For Cs2AgBiBr6 (Fm-3m), we ask which biaxial strain in the plane normal to [111] gives a shortest interatomic distance of 2.694 Å, with a tolerance of 0.001 Å, and answer it with LDA runs in the unnamed plane-wave code. Runs can be performed at 0, +0.63, +1.88 and +2.5 %, but not at any intermediate setting.

The first calculation, at 0 %, yields 2.689 Å. Given that stretching a crystal usually moves its atoms apart, we step from a result that is too low to +0.63 %. There we find 2.694 Å. This matches the target of 2.694 Å within the tolerance, so the search ends.